Reaching a set electronic permittivity in Cs4ZnCl6 (Im-3m) by changing the pressure

Target: an electronic permittivity of 2.60 for Cs4ZnCl6 (Im-3m), with a tolerance of 0.02. We vary the pressure and calculate each case with PBEsol in Quantum ESPRESSO. Only 0, 1.5, 3 and 4.5 GPa are possible settings for a run here.

Starting from 0 GPa, we obtain 2.44. The first run used a setting at the end of the range. Its result was too low. Only settings on one side remain. The next run uses 1.5 GPa. It gives 2.60. That lands within the tolerance around the target 2.60, and we stop.